Our aim was to tune the share of Zn replaced by Cd until the mean nearest-neighbour distance of ZnS (zinc blende) came within 0.010 Å of 2.374 Å. All runs were done in the unnamed plane-wave code with PBEsol. Our choice was restricted to the settings we could actually run, which were 0, 25, 50, 75 and 100 %.

At 0 %, the result is 2.319 Å. The value from the first run, at the extreme setting, was too low. With only one direction left to go, we moved on to 25 %. This run gave 2.353 Å.

Following a straight line through the two latest points, the target should be at roughly 40 %. At 50 %, the closest setting available, we get 2.381 Å. That is within the tolerance, so the search stops here.